Target: a minimum direct gap of 1.533 eV for Cs2TiIBrCl4 (I4mm), within 0.020 eV, reached by adjusting the thickness of a film with (100) faces. Method: LDA, in the unnamed plane-wave code. We can perform runs at 3.7, 7.4, 11.1 and 14.8 Å, but at no other settings.

Starting at 11.1 Å, the result is 1.337 eV. The value lies below the target, and a single point does not tell the direction, so we try 3.7 Å next and obtain 1.608 eV.

The target is enclosed by the runs at 3.7 Å and 11.1 Å. A run at 7.4 Å, inside that range, gives 1.539 eV. With this the target of 1.533 eV is met within the tolerance, and the search is complete.